This brief searches 13 crystals that contain magnesium for one whose formation energy is −2.84 eV/atom, to within 0.10 eV/atom. Each candidate is calculated in turn with SevenNet-0, using SevenNet. Below, the mean nearest-neighbour distance of each candidate is given as found in earlier calculations.

```json
[
  {"candidate": "MgTaO3 (cubic perovskite)", "mean nearest-neighbour distance (Å)": 2.168},
  {"candidate": "MgGeP2 (I-42d)", "mean nearest-neighbour distance (Å)": 2.409},
  {"candidate": "MgSnTeSe (Ima2)", "mean nearest-neighbour distance (Å)": 2.779},
  {"candidate": "MgSiO3 (C2/c)", "mean nearest-neighbour distance (Å)": 1.711},
  {"candidate": "MgCdO2 (P-4m2)", "mean nearest-neighbour distance (Å)": 2.067},
  {"candidate": "Mg2SeS (P6_3mc)", "mean nearest-neighbour distance (Å)": 2.506},
  {"candidate": "Lu2MgGa (Heusler)", "mean nearest-neighbour distance (Å)": 3.113},
  {"candidate": "Mg2HgTe2Se (P3m1)", "mean nearest-neighbour distance (Å)": 2.757},
  {"candidate": "Mg2ZnCdO4 (P3m1)", "mean nearest-neighbour distance (Å)": 2.017},
  {"candidate": "MgRu2 (cubic Laves)", "mean nearest-neighbour distance (Å)": 2.725},
  {"candidate": "Mg3In2GeO8 (Cm)", "mean nearest-neighbour distance (Å)": 1.971},
  {"candidate": "MgZnNF (P-6m2)", "mean nearest-neighbour distance (Å)": 2.034},
  {"candidate": "MgTiO3 (R-3c)", "mean nearest-neighbour distance (Å)": 1.978}
]
```

Among crystals that contain magnesium, a larger mean nearest-neighbour distance mostly goes with a higher formation energy, according to earlier results. The search uses this to choose the next candidate.

Calculating Mg2HgTe2Se first gives a formation energy of −0.72 eV/atom. Too high. A smaller mean nearest-neighbour distance should help, so MgTiO3 (1.978 Å) comes next and yields −2.88 eV/atom. This crystal meets the target within the tolerance, which ends the search after two runs.